### Selection of a crystal with a given mean nearest-neighbour distance from crystals that contain tin

Objective: identify which of 12 crystals that contain tin has a mean nearest-neighbour distance of 2.815 Å, within 0.030 Å. The mean nearest-neighbour distance is calculated for one candidate at a time with rVV10 in the unnamed plane-wave code. For guidance, the previously known mean atomic mass of each candidate is listed.

| candidate | mean atomic mass (u) |
|---|---|
| TaVSn2TeSeS6 (P3m1) | 72 |
| PtSnSe2S2 (P3m1) | 89 |
| Mo3SnTe8 (Pm) | 119 |
| SnO (rock salt) | 67 |
| MoSnS4 (P2/m) | 57 |
| TaSi2SnC2 (P3m1) | 63 |
| SnBiBr (P3m1) | 136 |
| Mo3SnTe6Se2 (Imm2) | 111 |
| Cd6Sn2Te3Se5 (Pm) | 106 |
| Mo3GeSnC3 (P3m1) | 64 |
| NbSnPbC (R3m) | 108 |
| DySnPBr (R3m) | 98 |

The choice is guided by earlier results for crystals that contain tin: in these, the mean nearest-neighbour distance is mostly larger where the mean atomic mass is higher.

The first candidate is Mo3SnTe6Se2. Its mean nearest-neighbour distance is 2.763 Å.

Since the value falls short of the target, the search moves to a higher mean atomic mass. Mo3SnTe8, at 119 u, gives 2.826 Å.

This crystal meets the criterion, which concludes the search.